Suppose we need the ionisation energy of LiBr (wurtzite) to be 7.082 eV, within 0.005 eV. Calculations with PBE in CP2K tell us which thickness of a film with (10-10) faces achieves this. These calculations start from structures previously relaxed with PBEsol. Calculations are available only at the following settings: 3.6, 7.2, 10.7 and 14.3 Å.

At 3.6 Å, the first run gives 7.253 eV. Starting at the limit of the range, the first run gave too high a value. The remaining settings all lie on one side of it. Of these, 7.2 Å comes next. Its run gives 7.138 eV.

The last step went the right way but not far enough, so we go on to 14.3 Å, which gives 7.069 eV. The runs at 7.2 Å and 14.3 Å fall on either side of the target. A run at 10.7 Å, between the two, gives 7.081 eV. That is close enough to the target of 7.082 eV, and the search stops.